### Locating a crystal of a given effective hole mass among crystals that contain yttrium

Using LDA in CP2K 2026.2, we calculate the effective hole mass of 13 crystals that contain yttrium one by one until one reaches 1.01 mₑ within 0.03 mₑ. We take the crystal structures as relaxed with PBEsol and do not relax them again.

The table below lists the band gap of every candidate from earlier calculations.

| candidate | structure | band gap (eV) |
|---|---|---|
| Y2ScAlO6 | R-3 | 4.33 |
| Y4S5O | P2_12_12 | 2.08 |
| YSc4InN6 | C2/m | 0.69 |
| YAl4N5 | I4/m | 2.35 |
| Y2Sc2GaInN6 | C2 | 1.09 |
| YAl2InN4 | Pmm2 | 1.01 |
| RbYSn2O6 | I-42m | 1.19 |
| YSc2Al2N5 | C2/m | 0.52 |
| LaY3O6 | Cm | 3.94 |
| YScGaN3 | P3m1 | 0.69 |
| YSc2InN4 | R3m | 0.64 |
| YScIn2O6 | R3 | 2.63 |
| YSc2Al3N6 | C2 | 0.73 |

Among crystals that contain yttrium, a larger band gap mostly goes with a larger effective hole mass, according to earlier results. The search uses this to pick the next candidate.

1. For YAl2InN4, the first candidate, we obtain an effective hole mass of 0.37 mₑ.
2. The value falls short, so we move to LaY3O6, with a larger band gap of 3.94 eV. It returns 0.99 mₑ.

The search therefore ends with this crystal after two runs.